At which biaxial strain in the (0001) plane does the strain normal to the plane of BP (P-6m2) come to 0.35 %, within 0.04 %? Calculations with LDA in SIESTA are used to answer this. Results can be obtained for -2, -1, +1 and +2 %, and for no setting in between or beyond.

Starting at -2 %, the result is -0.34 %. Starting from an extreme setting gave a value that is too low. That leaves settings on one side only, and the next run, with -1 %, gives -0.20 %. The linear estimate from the last two runs is about +2.9 %. The closest setting that can be run is +2 %, and it gives 0.37 %. The value falls inside the tolerance, which ends the search.